# Setting the pressure to get the target lattice parameter c for VPbN2 (R-3m)

I wanted to find the pressure at which VPbN2 (R-3m) has a lattice parameter c of 18.9645 Å (tolerance 0.0300 Å), so I ran GPAW 26.7.0 with PBEsol at several settings. Any run I do has to be at one of 0, 4, 8 and 12 GPa, as no other settings are possible.

My first run, at 0 GPa, gave 19.4062 Å.

The value so far was too high. Since pressure usually shortens the lattice parameters, I knew which side to go to, and the next run at 8 GPa gave 18.9463 Å. Close enough to the target, so I stopped here.